The target is an elastic constant C13 of 17 GPa, with a tolerance of 1 GPa, among 13 crystals that contain sulfur. Each candidate is calculated in turn with rVV10 in the unnamed code.

Earlier calculations give the formation energy for every candidate, as listed here.

```
candidate,formation energy (eV/atom)
InGe2SbS5 (P3m1),-0.456
TiSnSeS3 (P3m1),-0.861
ReSeS (P-6m2),-0.182
W3MoSe2S6 (P3m1),-0.807
GeSnSeS3 (P3m1),-0.322
NbVS4 (P-6m2),-1.062
HfMoS4 (P-6m2),-1.149
HfSnSeS3 (P3m1),-0.990
W4TeS7 (P3m1),-0.749
GeSb2S4 (R3m),-0.349
ZrNb3S8 (P-3m1),-1.258
ZrSnSeS3 (P3m1),-1.001
In2SeS (P6_3mc),-0.541
```

Among crystals that contain sulfur, a higher formation energy has mostly gone with a higher elastic constant C13 in earlier results, and the search uses this as a guide.

For ZrNb3S8, the first candidate, the result is 14 GPa. With the result too low, NbVS4 follows, having a higher formation energy of −1.062 eV/atom. It gives 13 GPa. Contrary to the rule of thumb, NbVS4 took the value further from the target. Clearly formation energy does not decide everything, and the search continues. Since the value is below the target, a candidate with a higher formation energy is chosen: TiSnSeS3, at −0.861 eV/atom. Its result is 14 GPa. Following a straight line through the previous two results, a formation energy of about −0.258 eV/atom should hit the target. The candidate nearest to that is GeSnSeS3 (−0.322 eV/atom), giving 17 GPa. That makes it the crystal sought, and the search stops after four runs.